Locating the share of C replaced by N that yields the required lattice parameter a in Sc4C3 (R-3m)

Runs with SevenNet-l3i5 in SevenNet are used to determine the share of C replaced by N at which Sc4C3 (R-3m) has a lattice parameter a of 3.7100 Å, within 0.0020 Å. Results can only be obtained for 0, 4.76, 8.33 and 16.67 %.

The first run, at 8.33 %, gives 3.7331 Å. As the result is too high and the direction is not yet known, a further run is made at 16.67 %. This gives 3.7089 Å.

That is close enough to the target of 3.7100 Å, and the search stops after two runs. An interpolation between the runs puts the point of exactly 3.7100 Å at roughly 16.29 %.